**Matching a wanted volume per atom within a set of crystals that contain oxygen**

The aim is to find, among 16 crystals that contain oxygen, a crystal whose volume per atom is 7.2 Å³ to within 0.4 Å³. Candidates are calculated one after another using r2SCAN in VASP 6.6.1. The candidates and their mean atomic mass, which is already known, are given below.

```
candidate  structure  mean atomic mass (u)
CeO2            Immm                    57
LaRuAsO       P4/nmm                    83
TiO2        P4_2/nmc                    27
MgO        CsCl type                    20
Ti3O5           C2/m                    28
Y2Ti2O7        Fd-3m                    35
SiO2           Pn-3m                    20
HfO2              Cm                    70
Zr2O        P4_2/nmc                    66
TiO2          P2_1/c                    27
TiO            Pm-3m                    32
GaH3O3           R-3                    17
Zr3O          P6_322                    72
CuO           P4/nmm                    40
Al2O3           R-3c                    20
SnO         P6_3/mmc                    67
```

The selection is guided by a trend seen in earlier results for crystals that contain oxygen: those with a higher mean atomic mass tend to have a larger volume per atom. For the first candidate, TiO2 (P2_1/c), the volume per atom comes out as 9.7 Å³. The result is too high, so a crystal with a lower mean atomic mass is taken next: GaH3O3, with a mean atomic mass of 17 u. It gives 7.3 Å³. This candidate satisfies the target within the tolerance, which completes the search after two runs.